Which of 11 crystals that contain titanium has a transverse speed of sound of 3.63 km/s, to within 0.09 km/s? The transverse speed of sound is calculated with PET-MAD-S 1.6 in UPET 0.3.1, one candidate at a time.

Earlier calculations have provided the mean nearest-neighbour distance for every candidate. These are collected in the following table.

```
candidate,structure,mean nearest-neighbour distance (Å)
Ti3MoSi3Ge,Pmm2,2.561
TiVSi2,R-3m,2.455
HfTiN2,P-3m1,2.188
ZrTi2MoC4,P2/m,2.188
ZrTi2VC4,C2/m,2.148
ZrTi2SnS8,C2/m,2.467
TiNbSi4,Amm2,2.497
Ti4Al3,P6/mmm,2.559
Ti4CN2,I4/mmm,2.084
Ti2ZnSi,Pmmm,2.731
Ti6V3WSi6,P312,2.522
```

We are guided by earlier results for crystals that contain titanium: within this group, a larger mean nearest-neighbour distance mostly goes with a lower transverse speed of sound. The first candidate is Ti4CN2, whose transverse speed of sound comes out at 5.27 km/s. Since the value is too high, we choose TiNbSi4, with a larger mean nearest-neighbour distance of 2.497 Å, and obtain 4.38 km/s. Too high, so a larger mean nearest-neighbour distance is wanted. We take Ti2ZnSi (2.731 Å), which yields 3.03 km/s. Drawing a straight line through the two most recent results, we expect the target near a mean nearest-neighbour distance of 2.627 Å. The closest remaining candidate is Ti3MoSi3Ge, at 2.561 Å, which yields 3.58 km/s. This crystal is therefore the one we wanted, found after four runs.